# Crystals that contain zinc screened by mean nearest-neighbour distance

Which of 12 crystals that contain zinc has a mean nearest-neighbour distance of 2.510 Å, within 0.030 Å? Candidates are calculated one by one with PET-OMat-S in UPET. The mean atomic mass is already known for every candidate:

```
candidate	structure	mean atomic mass (u)
ZnCdTe2	Pmc2_1	108
Zn2TeSe	P4/mmm	84
ZnAl2O4	spinel	26
ZnGeN2	I-42d	42
ZnCd5Se6	C2	92
Zn2TeSe	Cm	84
ZnCdCu4Pb2Te8	Amm2	117
ZnAl3Pd12	P4/mmm	89
ZnCd2HgS4	P3m1	77
MgZnNi	Imma	49
Zn2CdSbP	P4mm	79
Zn2Cd3S5	R3m	63
```

The choice rests on earlier results for crystals that contain zinc. There, the mean nearest-neighbour distance is mostly larger where the mean atomic mass is higher.

A first run on Zn2TeSe (Cm) returns a mean nearest-neighbour distance of 2.543 Å.

Above target, so Zn2CdSbP is chosen for its lower mean atomic mass of 79 u. It yields 2.654 Å.

The result for Zn2CdSbP moved away from the target, against the rule of thumb. Mean atomic mass is not all that counts. To bring the value down, the next candidate has a lower mean atomic mass: Zn2Cd3S5 (63 u). It returns 2.453 Å.

The last two points suggest, on a straight line, a mean atomic mass of about 68 u. With 77 u, ZnCd2HgS4 is the closest remaining choice, giving 2.494 Å.

The search ends here, after four runs. This crystal is the one sought.